The biaxial strain in the (001) plane giving Ta3VWC5 (Imm2) a density of 13.14 g/cm³ (within 0.03 g/cm³) is sought. Each run uses PBEsol in VASP. Runs are available only at -1, 0, +1 and +2 %.

Initial setting +2 %, result 12.97 g/cm³.

Value so far is too low. Since stretching a crystal usually lowers its density, the next setting is +1 %, which gives 13.14 g/cm³. This is within the tolerance around the target of 13.14 g/cm³, so the search ends here after two runs.